# Target volume per atom for NbVN2 (P3m1): search over biaxial strain in the (0001) plane

For NbVN2 (P3m1), the biaxial strain in the (0001) plane giving a volume per atom of 9.80 Å³ within 0.02 Å³ is located by calculations with PBE in Quantum ESPRESSO 7.5. Runs can be performed at -1, -0.5, 0, +0.5 and +1 %, and at no other setting.

The first run, at 0 %, gives 9.85 Å³. It is known that stretching a crystal usually gives it more volume. As the value was too high, the search moved to -1 %, and the result was 9.69 Å³. A straight line through the last two runs reaches the target at about -0.31 %. The nearest available setting is -0.5 %, which gives 9.77 Å³. The target of 9.80 Å³ falls between the results for -0.5 % and 0 %, which are neighbouring settings. Both results miss it by more than the tolerance. The nearest is -0.5 %, which gives 9.77 Å³. On a straight line between the two, the target corresponds to roughly -0.31 %.

For reference, the runs are tabulated below in the order in which they were made.

```
strain (%)  volume per atom (Å³)
0                           9.85
-1                          9.69
-0.5                        9.77
```